We have 10 films with (110) faces that contain oxygen and want one with an ionisation energy of 8.05 eV, give or take 0.20 eV. The ionisation energy is obtained from PBE+D3(BJ) calculations in VASP, for one candidate after another. The geometries used here come from an earlier relaxation with PBE. Earlier calculations give the following values of band gap for the candidates.

```
candidate,crystal structure,film,band gap (eV)
MgO(110),rock salt,22.5 Å,2.1
SiO2(110),–,"12 Å, O at the surface",3.7
LaSO(110),Cmce,5.4 Å,2.1
Si4SO7(110),–,"12 Å, S at the surface",3.1
Na2HgO2(110),I4/mmm,9.8 Å,1.9
Ge2N2O(110),Imm2,11.8 Å,1.7
CaO(110),rock salt,5.1 Å,1.4
Si4SeO7(110),–,"12 Å, Se at the surface",2.7
NaAgO(110),half-Heusler,6.0 Å,0.5
SnSiO4(110),I4_1/amd,4.6 Å,1.7
```

For films with (110) faces that contain oxygen, previous results suggest that the ionisation energy is mostly higher where the band gap is larger. The choice is guided by this.

1. The search begins with CaO(110), which gives 3.26 eV.
2. To bring the value up, we pick SiO2(110), whose band gap of 3.7 eV is larger. This yields 8.10 eV.

That matches 8.05 eV within the tolerance, so this crystal is the one sought, found after two runs.